Among 11 crystals that contain molybdenum, we seek one with a mean nearest-neighbour distance of 2.3483 Å to within 0.0200 Å, calculating the mean nearest-neighbour distance with PBEsol in CP2K for one candidate at a time. The mean atomic mass, already known for every candidate, is listed below.

| candidate | mean atomic mass (u) |
|---|---|
| Ta3MoN4 (P-6m2) | 86.9 |
| TiCo2MoSi2 (Pmn2_1) | 53.0 |
| WMoO6 (P4/mmm) | 47.0 |
| WMoSb2P2 (Cm) | 97.5 |
| YPt2Mo (Amm2) | 143.8 |
| WMo (Imma) | 139.9 |
| Mo3Sb7 (Im-3m) | 114.0 |
| Ti3Al2Mo3C4 (P-3m1) | 44.5 |
| Ru2MoSi4Ge2 (Cm) | 61.7 |
| ZrHf2MoN4 (P2/m) | 75.0 |
| WMoS6 (P4/mmm) | 59.0 |

Previous results for crystals that contain molybdenum reveal a positive correlation: those with a higher mean atomic mass mostly exhibit a larger mean nearest-neighbour distance. This informs the order of evaluation.

The search starts with Ti3Al2Mo3C4, yielding 2.2191 Å. Since the result lies below the target, the next candidate should have a higher mean atomic mass. The choice is Ru2MoSi4Ge2 (61.7 u), giving 2.4894 Å. Joining the two most recent results with a straight line indicates a mean atomic mass of roughly 52.7 u. TiCo2MoSi2, at 53.0 u, is the closest remaining choice and returns 2.3506 Å. The result agrees with 2.3483 Å within the tolerance, so this crystal is the one sought.